**Zn2SnO4 (spinel): matching a target Debye temperature by varying the share of Zn replaced by Mg**

We searched for the share of Zn replaced by Mg that gave Zn2SnO4 (spinel) a Debye temperature of 535.5 K, within 7.0 K. The calculations used r2SCAN+D3(BJ)-ATM in the unnamed plane-wave code. The answer had to come from runs at 0, 25, 50, 75 and 100 %. Those were the only settings allowed.

We started at 100 %. The result was 573.7 K. The first run sat at the edge of the available settings, and its value came out too high. That left one side to search. 75 % came next and gave 530.7 K. The target was 535.5 K, and this result fell within the tolerance. The search ended. By interpolation, exactly 535.5 K corresponded to about 77.8 %.